**Searching over the biaxial strain in the (001) plane for a wanted minimum direct gap of Sr2SnO4 (I4/mmm)**

For Sr2SnO4 (I4/mmm), we want to find the biaxial strain in the (001) plane at which the minimum direct gap comes to 3.194 eV, within 0.020 eV. We answer this with calculations using PBEsol in VASP. It helps to know from the start that runs are possible only at -2, -1, 0, +1 and +2 % and at no setting in between.

The search starts at +2 %, where the result is 3.013 eV. With 0 %, the next run gives 3.187 eV. We chose this setting because the first run, made at one end of the range, gave a value that was too low, which leaves only the settings on one side. This is within the tolerance, so we stop. In total the search needed two runs.